### Screening crystals that contain zinc for a given band gap

We search 11 crystals that contain zinc for a band gap of 2.6 eV, within 0.1 eV. Each candidate is calculated in turn with LAK in VASP. A separate relaxation with PBE gave the crystal structures used here.

The table below gives the known mean atomic mass of each candidate.

```
candidate   structure  mean atomic mass (u)
Sr2ZnMoO6       Fm-3m                  43.3
HgZnTe2           R3m                 130.3
Zn2P2O7          C2/m                  27.7
ZnPb3Se4         R-3m                 125.4
ZnCdSeS           R3m                  72.2
ZnSiBi2          P3m1                 127.9
ZnCdPb3Se5         Cm                 119.4
ZnO          wurtzite                  40.7
Zn3Cd5Se8          Cm                  86.9
ScZnTlC2        P-4m2                  67.7
Zn2AgAu       Heusler                 108.9
```

In earlier results for crystals that contain zinc, the mean atomic mass and the band gap mostly move in opposite directions. A higher mean atomic mass thus points to a smaller band gap. This guides the choice.

1. Zn3Cd5Se8 is calculated first. It gives 1.5 eV.
2. Too low. The next candidate should have a lower mean atomic mass. ScZnTlC2, at 67.7 u, gives 0.0 eV.
3. This result goes the wrong way. By the rule of thumb, ScZnTlC2 should have come closer. Clearly the mean atomic mass is not the only factor. The search continues. Since the result is too low, Zn2P2O7 comes next. Its mean atomic mass of 27.7 u is lower. The calculation gives 4.4 eV.
4. A linear estimate from the last two results points to a mean atomic mass near 44.1 u. The closest remaining candidate is Sr2ZnMoO6 (43.3 u). Its result is 2.6 eV.

This is the crystal that was sought.